# Search over biaxial strain in the (10-10) plane for a target minimum direct gap of AlAgO2 (R-3m)

We look for the biaxial strain in the (10-10) plane that brings the minimum direct gap of AlAgO2 (R-3m) to 2.417 eV, to within 0.020 eV, with PBEsol calculations run in FLEUR MaX-R8.1. The calculations use structures relaxed previously with r2SCAN. The available settings are 0, +0.8, +1.6 and +2.4 %, and no others.

At 0 %, the first result is 2.828 eV. Since the first run, at an extreme setting, came out too high, the search can only move in one direction. +1.6 % is next and yields 2.617 eV. A linear estimate based on the last two runs gives about +3.12 %. The closest setting available is +2.4 %, with 2.410 eV. That meets the target 2.417 eV within the tolerance. Search complete after three runs.